**Tuning the lattice parameter a of In4As3P (Pmm2) by share of In replaced by Al**

At which share of In replaced by Al does the lattice parameter a of In4As3P (Pmm2) come to 4.1290 Å, within 0.0100 Å? We answer this with PBEsol calculations in SIESTA. Runs are available at 0, 25, 50, 75 and 100 % and at no other setting.

A first calculation at 0 % gives 4.2866 Å.

The opening run at the edge of the range returns a value above the target. That leaves settings on one side only, and 50 % comes next, with a result of 4.1289 Å. The value is close enough to the target, so the search concludes after two runs.